# Which biaxial strain in the (001) plane gives GeN2 (Pa-3) the density I want

I wanted the biaxial strain in the (001) plane at which GeN2 (Pa-3) has a density of 6.284 g/cm³, to within 0.007 g/cm³. To find it, I ran r2SCAN-L in VASP 6.6.1. I have 0, +0.5, +1 and +1.5 % to choose from when setting up runs, and nothing in between.

At 0 % the result is 6.429 g/cm³.
The result so far is too high. Since stretching a crystal usually lowers its density, I moved to +0.5 %, which gives 6.380 g/cm³.
By a straight line through the two latest results the target lies at about +1.48 %. At +1.5 %, the closest available, I get 6.283 g/cm³.
That is within the tolerance, so the search ends here.